## Searching crystals that contain titanium for a wanted formation energy

The question was which of these 14 crystals that contain titanium has a formation energy of -2.4626 eV/atom, give or take 0.0900 eV/atom. I ran the candidates one by one with PBE in VASP 6.6.1.

Here is the mean nearest-neighbour distance of each candidate from earlier calculations.

| candidate | mean nearest-neighbour distance (Å) |
|---|---|
| Hf3TiCN3 (P4mm) | 2.19 |
| HfTi3Si4 (Pmm2) | 2.62 |
| TiAlCu2 (P4mm) | 2.57 |
| TiAlAg (I4mm) | 2.77 |
| HfTiPb2O6 (Amm2) | 2.03 |
| TiMo (Pmm2) | 2.69 |
| TiCdSbN (P3m1) | 2.17 |
| TiNbVCo9 (P4mm) | 2.49 |
| Na2TiPbO4 (I-4m2) | 2.15 |
| Ti4NiPt3Si4 (P-43m) | 2.47 |
| Hf2TiCN2 (Imm2) | 2.22 |
| HfTi3VN5 (Cm) | 2.08 |
| HfTiO4 (R-3m) | 2.11 |
| Hf4Ti4Si5 (Cmmm) | 2.64 |

Earlier results for crystals that contain titanium show that those with a larger mean nearest-neighbour distance mostly have a higher formation energy. I used that to pick the next candidate.

I started with HfTi3Si4, which gave -0.4900 eV/atom. That is too high, so I picked a crystal with a smaller mean nearest-neighbour distance: HfTi3VN5, at 2.08 Å. It gave -1.5859 eV/atom. Too high. Next was HfTiPb2O6, with a smaller mean nearest-neighbour distance of 2.03 Å. The result was -2.4532 eV/atom. This one fits, so I stopped here.